This section finds the biaxial strain in the (010) plane at which Al2GaInO6 (Cm) has a volume per atom of 10.315 Å³, within 0.020 Å³. The runs use PBEsol in the unnamed code. The available runs are limited to -0.8, 0, +0.8 and +1.6 %.

Starting at 0 %, the value is 10.427 Å³. So far the value is too high. It is known that stretching a crystal usually gives it more volume. The search therefore moves to -0.8 %, which gives 10.304 Å³.

This lies close enough to the target of 10.315 Å³. The search stops after two runs. By interpolation between the runs, 10.315 Å³ itself would lie at about -0.728 %.